Here the question is at what pressure the density of HgPbTe2 (R-3m) comes to 8.978 g/cm³ within 0.040 g/cm³, and it is answered by PBE calculations run in VASP 6.6.1. Only the settings 0, 1, 2 and 4 GPa were accessible in the calculations.

The first run, at 0 GPa, gives 8.581 g/cm³. So far the result is too low, and pressure raises the density. The search therefore moves to 1 GPa, where the value is 8.783 g/cm³. The linear estimate based on the last two runs is about 2.0 GPa. Running at the nearest available setting, 2 GPa, yields 8.967 g/cm³. This lies within the tolerance, so the search ends here.